The question addressed is which of 9 crystals of four elements has an elastic constant C33 of 47 GPa, within 10 GPa. The elastic constant C33 is calculated one candidate at a time with PET-OMat-S in UPET.

Earlier calculations provide the mean nearest-neighbour distance of every candidate, as shown below.

```
candidate   structure  mean nearest-neighbour distance (Å)
Al9CdFeMo       P-6m2                               2.6088
Ni2Ru2SiGe       P3m1                               2.4453
FeNiPtMo         P4mm                               2.5991
YSc2Ga2N5        R-3m                               2.2353
Zr2SiGeS2       P-4m2                               2.6436
Al3In3PN5        P3m1                               2.0627
Ta2NbMo2C5     I4/mmm                               2.2010
KSnAsCl2        P-6m2                               2.8011
MgZn2SbP         P4mm                               2.6745
```

Among crystals of four elements, a larger mean nearest-neighbour distance has mostly been found together with a lower elastic constant C33 in earlier results. The choice of the next candidate is guided by this.

A first calculation was made for Ta2NbMo2C5, giving 590 GPa. That is too high, so the next candidate should have a larger mean nearest-neighbour distance: KSnAsCl2, with a mean nearest-neighbour distance of 2.8011 Å. It gives 43 GPa. The result matches the target, 47 GPa, and this crystal is accepted. The search is completed after two runs.